Which of the crystals that contain carbon has the wanted band gap

We look for a band gap of 2.460 eV, within 0.200 eV, among 10 crystals that contain carbon. Each candidate gets its own r2SCAN calculation in VASP. These calculations start from structures already relaxed with r2SCAN+D3(BJ). Each candidate's mean atomic mass is already available. The table shows it:

\begin{tabular}{lrr}
\hline
candidate & structure & mean atomic mass (u) \\
\hline
Hf2Te2C & I4/mmm & 124.8 \\
H2C7S6 & P-1 & 18.6 \\
LiC2N3 & Cmcm & 12.2 \\
Te2C & rutile & 89.1 \\
CuC2N3 & Cmcm & 21.6 \\
AuC2N3 & Cmcm & 43.8 \\
H11C19 & P2\_1/c & 8.0 \\
AgC2N3 & Cmcm & 29.0 \\
Hf2CS2 & I4/mmm & 86.6 \\
CO2 & rutile & 14.7 \\
\hline
\end{tabular}

The choice is guided by earlier results. For crystals that contain carbon, a higher mean atomic mass mostly means a smaller band gap.

1. First comes Hf2Te2C. The calculated band gap is 0.000 eV.
2. Since the result is too low, the next choice is Hf2CS2, with a lower mean atomic mass of 86.6 u. The calculation gives 0.000 eV.
3. The value falls short. A lower mean atomic mass should help, so AuC2N3 (43.8 u) is next. It gives 2.516 eV.

Its result meets the target of 2.460 eV. This crystal is the answer.